Our task is to find the thickness of a film with (010) faces that brings the density of states near the Fermi level of Hf2Ti2CN (Cmmm) to 1.01 states/eV per atom, within 0.02 states/eV per atom. Each trial is a calculation with rev-vdW-DF2, run in CP2K. A different method, PBE, was used to relax the structures first. Runs can only be made at 3.8, 7.6, 11.4 and 15.3 Å.

We start at 3.8 Å. The result is 1.09 states/eV per atom.

The first setting tried was the outermost one available. The value it produced was too high. Only one direction is left open. The next run uses 11.4 Å and returns 0.81 states/eV per atom.

Since the target falls between the values at 3.8 Å and 11.4 Å, we try 7.6 Å, a setting in between. The result is 1.01 states/eV per atom.

This meets the target of 1.01 states/eV per atom within the tolerance. The search took three runs.